## Targeting a given transverse speed of sound within crystals of space group P4/mmm

The search covers 11 crystals of space group P4/mmm, with the aim of finding a transverse speed of sound of 3.2 km/s (tolerance 0.1 km/s). Candidates were calculated one after another with PET-OMAD-S in UPET.

For all candidates, the mean atomic mass is already known and is given in the following table.

\begin{tabular}{lr}
\hline
candidate & mean atomic mass (u) \\
\hline
Hg2Pd & 169 \\
Ti2Ru3Mo & 82 \\
RbKF2 & 41 \\
Sc2BiSb & 105 \\
VWSi4 & 58 \\
CdSnTeSe & 109 \\
YSc2AlN4 & 33 \\
TiRu6Mo & 94 \\
AgPd & 107 \\
GeSnTe2 & 112 \\
TaNbNi2 & 98 \\
\hline
\end{tabular}

Among crystals of space group P4/mmm, a higher mean atomic mass has mostly gone with a lower transverse speed of sound in earlier results, and the selection was made accordingly.

The search starts with GeSnTe2, which gives 2.0 km/s. The result is too low. The next candidate, Ti2Ru3Mo, has a lower mean atomic mass (82 u) and gives 3.2 km/s. This crystal is the one sought, and the search ends after two runs.